Among 10 crystals of space group P3m1, I'm looking for one whose band gap comes to 1.16 eV, within 0.05 eV. Method: HSEsol in VASP, one candidate per run. Structures: relaxed earlier with PBEsol, then used as they were.

The candidates, with their mean atomic mass, which is known already:

| candidate | mean atomic mass (u) |
|---|---|
| GaIn2Sb2P | 96 |
| Cd3TeSe2 | 104 |
| Hg3Te2Se | 156 |
| ZnGeN2 | 42 |
| ScGaN2 | 36 |
| CdSnTeSe | 109 |
| CuAsS2 | 51 |
| AlBSbP | 48 |
| InBSbP | 70 |
| GaBSbP | 58 |

Guide for the choice: in earlier results for crystals of space group P3m1, those with a higher mean atomic mass mostly have a smaller band gap.

AlBSbP goes first and comes out at 1.23 eV. Too high. Going to a higher mean atomic mass, I picked CuAsS2 (51 u), which gives 1.16 eV. That is the one. Finished after two runs.